## Finding which of the crystals that contain yttrium reach a wanted formation energy

This section asks which of 13 crystals that contain yttrium reaches a formation energy of -0.570 eV/atom, to within 0.100 eV/atom. Candidates are calculated one by one with PW91 in SIESTA.

The mean nearest-neighbour distance of each candidate is known from earlier calculations. The following table lists these values.

| candidate | structure | mean nearest-neighbour distance (Å) |
|---|---|---|
| YGaN2 | R-3m | 2.2850 |
| LiYTi2O6 | Pmn2_1 | 1.9369 |
| YBi2 | Cmce | 3.2025 |
| YIn3N4 | Cmmm | 2.3669 |
| LaYO3 | R-3c | 2.2720 |
| YSc2N3 | I4/mmm | 2.2314 |
| Y2InN3 | P-3m1 | 2.4146 |
| YScO3 | R3c | 2.1084 |
| YAlO3 | R-3c | 1.9786 |
| YS | rock salt | 2.7664 |
| Y2TaNbO8 | C2 | 1.9707 |
| YTi2AuO6 | Pmn2_1 | 1.9630 |
| Y2Al5InN8 | R-3m | 2.1632 |

The choice of candidates rests on earlier results for crystals that contain yttrium. In these, the formation energy is mostly higher where the mean nearest-neighbour distance is larger.

LaYO3 is calculated first. The result is -3.529 eV/atom.

A result that is too low calls for a larger mean nearest-neighbour distance. The candidate YS has 2.7664 Å. It yields -2.171 eV/atom.

Since the result is too low, YBi2 is chosen next for its larger mean nearest-neighbour distance of 3.2025 Å. It yields -0.578 eV/atom.

The target was -0.570 eV/atom, and this result lies within the tolerance. This crystal is therefore the one that was sought.